Using HSE06 in VASP, we calculate the ionisation energy of 10 films with (10-10) faces one at a time until one comes to 5.261 eV, within 0.050 eV. Note for reference: the atomic positions and cells were relaxed with PBE before these calculations were run. From earlier calculations, the candidates have these values of band gap:

```
candidate	crystal structure	film	band gap (eV)
ZnO(10-10)	wurtzite	11.4 Å	2.45
InSb(10-10)	wurtzite	4.0 Å	1.72
SiC(10-10)	P6_3mc	8.0 Å, H-capped	3.77
Al6As5P(10-10)	P31m	18.1 Å	2.20
AlP(10-10)	wurtzite	16.8 Å	2.55
GaSb(10-10)	wurtzite	15.2 Å	1.04
Mg2TeSe(10-10)	–	7 Å, Se at the surface	2.32
MgO(10-10)	P6_3/mmc	18.3 Å	4.54
CdTe(10-10)	wurtzite	16.2 Å	1.83
CdS(10-10)	P6_3mc	3.6 Å	2.88
```

The choice is guided by what earlier results show for films with (10-10) faces, namely that a larger band gap mostly comes with a higher ionisation energy.

1. For the first candidate, MgO(10-10), the calculation gives 6.387 eV.
2. To bring the value down, we pick AlP(10-10), whose band gap of 2.55 eV is smaller. This yields 6.144 eV.
3. The value exceeds the target, so we turn to a crystal with a smaller band gap. For GaSb(10-10), at 1.04 eV, the result is 4.820 eV.
4. From a straight line through the last two results, the target should lie at a band gap of about 1.54 eV. Among the remaining crystals, InSb(10-10) is closest with 1.72 eV. Its result is 5.244 eV.

So this crystal is the answer, matching 5.261 eV closely enough.